**Search over strain along [001] under uniaxial stress for a specified band gap of GeSnO4 (Cmmm)**

The task is to find the strain along [001] under uniaxial stress at which the band gap of GeSnO4 (Cmmm) reaches 0.87 eV, to within 0.02 eV. Calculations with PBEsol in GPAW are used to answer it. Only the settings -3, -1.5, 0, +1.5 and +3 % are available for calculation.

The first run, at 0 %, gives 0.97 eV.

The result exceeds the target, but one run cannot show the trend. A second run at -3 % gives 1.19 eV.

A straight line through the last two runs reaches the target at about +1.4 %. The nearest available setting is +1.5 %, which gives 0.86 eV.

That lies within tolerance, and no further runs are needed.